At which biaxial strain in the (0001) plane does the mean nearest-neighbour distance of Si4Ge5Sn (R3m) come to 2.4101 Å, within 0.0010 Å? This is answered with calculations using PBEsol in VASP. The choice is limited to -2, -1, 0, +1 and +2 %, because runs were possible only at these settings.

The search begins at +1 %, and the result there is 2.4186 Å. Up to this point the value was too high. It is known that stretching a crystal usually moves its atoms apart, so the search moved to 0 % and obtained 2.4143 Å. A linear estimate from the last two runs puts the target at about -1.0 %, so the next run is at -1 %, the nearest setting available. It gives 2.4100 Å. This is within the tolerance, so the search ended after three runs.